For AlSb (wurtzite), the band gap should reach 0.790 eV, give or take 0.010 eV. The setting varied is the strain along [0001] under uniaxial stress, and each run uses LDA in Elk 10.4.9. All calculations start from structures that had already been relaxed with r2SCAN. Runs are available only at the following settings: -2.25, -1.5, -0.75 and 0 %.

The first calculation is done at -2.25 % and comes out at 0.709 eV. A first run at the edge of the range gave too low a value. There is nothing further out to try, so the search moves inward to -1.5 %, which yields 0.796 eV. That is within the tolerance, so the search ends here.